A target maximum zone-centre phonon frequency without LO shift among crystals of two elements

The search covers 13 crystals of two elements and stops at one whose maximum zone-centre phonon frequency without LO shift is 109.86 cm⁻¹, within 20.00 cm⁻¹. Calculations use MACE-MPA-0 in MACE 0.3.16, one candidate per run.

Earlier calculations give the mean nearest-neighbour distance of each candidate, listed below.

| candidate | structure | mean nearest-neighbour distance (Å) |
|---|---|---|
| Ta2B | CdI2 type | 2.2591 |
| MgTe | rock salt | 2.9937 |
| MgSn3 | Cu3Au type | 3.3266 |
| TaCu | R-3m | 2.7756 |
| CdO | rock salt | 2.3867 |
| NbN | WC type | 2.2341 |
| ZrO2 | Pbcn | 2.1038 |
| Co2Te3 | R-3 | 2.5766 |
| Ru3Sb | Pmmn | 2.7350 |
| Ni3Cu4 | I4/mmm | 2.5107 |
| Nb3Ni4 | I4/mmm | 2.5948 |
| Co8Pt | I4/mmm | 2.4615 |
| TaFe2 | cubic Laves | 2.5503 |

In crystals of two elements, the maximum zone-centre phonon frequency without LO shift is mostly lower when the mean nearest-neighbour distance is larger, as earlier results show. The search uses this trend to pick candidates.

First calculated is Ni3Cu4. Its maximum zone-centre phonon frequency without LO shift comes out as 255.89 cm⁻¹.

Since the value is above the target, a crystal with a larger mean nearest-neighbour distance is chosen next. This is TaCu, at 2.7756 Å, and it gives 169.88 cm⁻¹.

Drawing a straight line through the last two results places the target near a mean nearest-neighbour distance of 2.9605 Å. Next is MgTe (2.9937 Å), which gives 106.62 cm⁻¹.

The value meets the target 109.86 cm⁻¹ within the tolerance, so this crystal is the result of the search.